Shear strain between [110] and [001] required for a given band gap of ZnTe (zinc blende)

At which shear strain between [110] and [001] does the band gap of ZnTe (zinc blende) equal 1.63 eV, within 0.01 eV? r2SCAN calculations in the unnamed code are used to answer this. Runs are available at 0, +1.5, +3 and +4.5 % and at no intermediate or further settings.

At 0 %, the first calculation gives 1.79 eV.

With the first run at the edge of the range giving too high a value, the search could only move in one direction. +3 % was therefore used next and gave 1.68 eV.

Drawing a straight line through the last two points puts the target near +4.4 %. The run at +4.5 %, the nearest available setting, gives 1.62 eV.

The result is within the tolerance, which ends the search. In total, three runs were needed.